The target is a density of states near the Fermi level of 0.411 states/eV per atom, with a tolerance of 0.020 states/eV per atom. There are 11 crystals that contain barium to choose from. We calculate them one at a time, with PBEsol in GPAW 26.7.0. Here is a table of the volume per atom for all candidates. The values come from earlier calculations.

| candidate | volume per atom (Å³) |
|---|---|
| BaNi2As2 (I4/mmm) | 19.448 |
| Ba2ZrNbO6 (P4/mmm) | 14.059 |
| BaSrSi4 (P2/m) | 23.822 |
| BaMoS3 (P6_3/mmc) | 21.973 |
| Ba2P (R-3m) | 48.186 |
| BaTiS3 (cubic perovskite) | 21.639 |
| BaZrTe3 (P6_3/mmc) | 32.804 |
| Ba2Si3Ge (Imm2) | 25.406 |
| BaAlSi (P-6m2) | 27.025 |
| BaSr3 (Fm-3m) | 52.899 |
| Ba3Al2Sn2 (Immm) | 34.620 |

Earlier results for crystals that contain barium show a trend. Those with a larger volume per atom mostly have a higher density of states near the Fermi level. We use this to guide our choice.

The search starts at Ba2ZrNbO6. There the density of states near the Fermi level is 0.215 states/eV per atom. The value lies below the target. The next candidate should have a larger volume per atom. BaMoS3 has 21.973 Å³, and it gives 0.416 states/eV per atom. So this crystal matches the target of 0.411 states/eV per atom. We can stop the search now.